# Searching indium-doped crystals that contain oxygen for a given change in volume per atom

Which of these 13 indium-doped crystals that contain oxygen has a change in volume per atom of 0.93 %, within 0.10 %? We find out by calculating one candidate after another with PBEsol in VASP. Known distances to the site's neighbours of the candidates, from earlier calculations:

| candidate | crystal structure | defect | mean distance to neighbours (Å) |
|---|---|---|---|
| MgCd4O5 | C2/m | In-doped, cell of 30 atoms | 2.222 |
| Zn2SiO4 | I-42d | In-doped, cell of 28 atoms | 2.037 |
| BaZrB2O6 | R-3 | In-doped, cell of 40 atoms | 2.145 |
| Mg2TiGeO6 | R3 | In-doped, cell of 40 atoms | 2.136 |
| BaTi2PbO6 | I4mm | In-doped, cell of 30 atoms | 2.101 |
| MgGa2O4 | Imma | In-doped, cell of 28 atoms | 2.141 |
| GeSnO4 | P-42_1m | In-doped, cell of 24 atoms | 2.119 |
| TiMnO3 | R-3 | In-doped, cell of 40 atoms | 2.164 |
| ZrO2 | Pca2_1 | In-doped, cell of 24 atoms | 2.232 |
| Cr2CdO4 | spinel | In-doped, cell of 28 atoms | 2.122 |
| K2Sn2O3 | I2_13 | In-doped, cell of 28 atoms | 2.131 |
| MgZnO2 | Pmn2_1 | In-doped, cell of 32 atoms | 2.107 |
| BaSrTiSnO6 | I-4 | In-doped, cell of 40 atoms | 2.111 |

In earlier results for indium-doped crystals that contain oxygen, distance to the site's neighbours and change in volume per atom mostly move in opposite directions: a larger distance to the site's neighbours, a smaller change in volume per atom. That tells us where to look.

The first crystal calculated is In-doped BaSrTiSnO6. Result: 2.58 %. Too high, so we go to a larger distance to the site's neighbours: In-doped TiMnO3 (2.164 Å), which gives 1.00 %. That matches the target of 0.93 %, so this crystal is the one, found after two runs.